The aim was to find the thickness of a hydrogen-capped film with (10-10) faces at which the band gap of Ge (P6_3/mmc) reached 0.694 eV, within 0.050 eV. This was determined by calculations with PBE in VASP. The calculations used structures that had previously been relaxed with PBEsol. Runs were possible only at the following settings: 3.5, 6.9, 10.4 and 13.9 Å.

Starting at 3.5 Å, the calculation gave a value of 1.447 eV. Because the opening run sat at an extreme of the range and its result exceeded the target, the search continued from the one side left open. Setting 10.4 Å was tried next and yielded 0.710 eV. The value was within the tolerance, so the search concluded after two runs.